## Finding the share of Nb replaced by Ta that gives NaLiNb2O6 (R3) a target band gap

To find the share of Nb replaced by Ta at which NaLiNb2O6 (R3) has a band gap of 5.50 eV (within 0.02 eV), I ran a series of PBE0 calculations in the unnamed code. These values refer to structures relaxed beforehand with LDA. It should be said that the calculations are restricted to 0, 25, 50, 75 and 100 %.

At 25 %, the calculation gives 5.44 eV. Too low, but with only one run the direction is unknown. A run at 50 % gave 5.51 eV. With the result inside the tolerance, the search stops at this point. By interpolating the calculated results, the setting for exactly 5.50 eV comes out at approximately 46.4 %.